# Using the pressure to reach a given volume per atom for Ba2ZrTiO6 (Fm-3m)

We look for the pressure that brings the volume per atom of Ba2ZrTiO6 (Fm-3m) to 13.747 Å³, with a tolerance of 0.060 Å³, using rigid-ion Morse calculations in LAMMPS. The runs are restricted to 0, 5, 10 and 20 GPa, and no other settings can be used.

The first calculation is made at 20 GPa and gives 12.484 Å³. The value so far is too low. Since pressure lowers the volume per atom, the next setting should be 5 GPa, which gives 13.338 Å³.

A linear estimate from the last two runs puts the target at about -2.2 GPa. The nearest setting we can use is 0 GPa, giving 13.710 Å³. This result is close enough to the target, so no further runs are needed.